# Choosing the pressure to tune the density of LiTa2AgS6 (Cmmm)

Question: which pressure gives LiTa2AgS6 (Cmmm) a density of 5.680 g/cm³, to within 0.020 g/cm³? Runs with VASP at the r2SCAN level settle it. We can run at 0, 1.5, 3, 4.5 and 6 GPa and at no other setting.

The first run, at 0 GPa, gives 5.529 g/cm³. 3 GPa is run next, because the value is too low and pressure raises the density. It gives 5.722 g/cm³. As the target falls between the results for 0 GPa and 3 GPa, the run at 1.5 GPa is next, with 5.628 g/cm³. No available setting reaches 5.680 g/cm³ within tolerance. It lies between the results for the neighbours 1.5 GPa and 3 GPa, of which 3 GPa is closer, with 5.722 g/cm³. A straight line between them gives about 2.3 GPa.